The runs below seek the pressure at which BaSe (rock salt) has a minimum direct gap of 2.568 eV, within 0.006 eV. All of them were carried out with PW91 in SIESTA. Because runs are possible only at 0, 0.5, 1 and 2 GPa, any setting outside this list lies beyond what the data set can address.

Starting at 0 GPa, the value obtained is 2.600 eV. The search began at one end of the settings, where the result turned out too high. Only one direction was left open after that, and the following run, at 0.5 GPa, gave 2.566 eV. As this lies within the tolerance of the target, the search ended at this point.